Which pressure gives CaSe (rock salt) a volume per atom of 24.683 Å³, within 0.090 Å³? Runs with PBEsol+D3 in SIESTA 5.4.2 settle it. The available settings are 0, 1, 2 and 4 GPa, and no others can be run.

At 0 GPa the result is 24.919 Å³. 2 GPa comes next, because pressure lowers the volume per atom and the value so far is too high. It gives 24.103 Å³.

The last two results, joined by a straight line, hit the target at about 0.6 GPa. A run at 1 GPa, the nearest setting, gives 24.491 Å³. Neither neighbour is within the tolerance: 0 GPa and 1 GPa bracket 24.683 Å³ but both miss. Closest: 1 GPa, at 24.491 Å³. A straight line between the two gives roughly 0.6 GPa.